### Finding the biaxial strain in the (11-20) plane that gives Mg (hcp) the wanted maximum zone-centre phonon frequency without LO shift

The goal is a maximum zone-centre phonon frequency without LO shift of 222 cm⁻¹, within 1 cm⁻¹, for Mg (hcp). The setting to adjust is the biaxial strain in the (11-20) plane, and each run uses MACE-MPA-0 in MACE. Runs can only be set up at the following settings: -3.6, -2.4, -1.2 and 0 %.

We start at -3.6 % and obtain 251 cm⁻¹. Since the starting setting was an extreme one and its result came out too high, the search can only move in one direction. Trying -2.4 % gives 243 cm⁻¹. The last two runs, joined by a straight line, point to about +0.8 %. At 0 %, the nearest setting available, the result is 222 cm⁻¹. That is close enough to 222 cm⁻¹ to lie within the tolerance, so the search stops after three runs.